For KNbO3 (R3m), find the biaxial strain in the (0001) plane that gives an in-plane stress of −5.36 GPa, to within 0.50 GPa. You compute each setting with SevenNet-0+D3(BJ) in SevenNet 0.13.0. You can run the calculation only at -2, -1, +1 and +2 %.

The search begins at +2 %, which gives 4.83 GPa. So far the result is too high. We know that more stretching needs more tensile stress. This tells us which side to search, and the next run uses +1 %, which gives 2.50 GPa.

A straight line through the last two runs reaches the target at about −2.4 %. The nearest available setting is −2 %, which gives −5.41 GPa. This lies within the tolerance, so the search stops.